Finding the biaxial strain in the (0001) plane that gives Hf5AlSiC3 (R3m) the wanted density

At which biaxial strain in the (0001) plane does the density of Hf5AlSiC3 (R3m) come to 10.556 g/cm³, within 0.020 g/cm³? Calculations with PBEsol in Quantum ESPRESSO answer this. The available settings are limited to -1, 0, +1 and +2 %, and no runs are possible between or beyond them.

Starting at −1 %, the calculation gives 10.990 g/cm³.
With the result too high, the choice of the next setting follows from the fact that stretching a crystal usually lowers its density. Running +1 % gives 10.691 g/cm³.
Drawing a straight line through the last two results gives about +1.9 % for the target. The closest setting that can be run is +2 %. It gives 10.546 g/cm³.
That is within the accepted range of the target, so the search finishes here.